Task: find the pressure at which the density of CsKICl (P4/mmm) reaches 3.5 g/cm³, within 0.1 g/cm³. Calculations with PBEsol+D3 in GPAW answer this. Runs are possible only at 0, 0.5, 1 and 2 GPa.

Run 1 is at 0 GPa: 3.1 g/cm³. The current value is too low, and pressure raises the density. The search therefore moves to 1 GPa. The result there is 3.3 g/cm³. A straight-line estimate gives about 2.00 GPa. The nearest setting, 2 GPa, yields 3.5 g/cm³. The result lies within the tolerance, and no further runs are needed.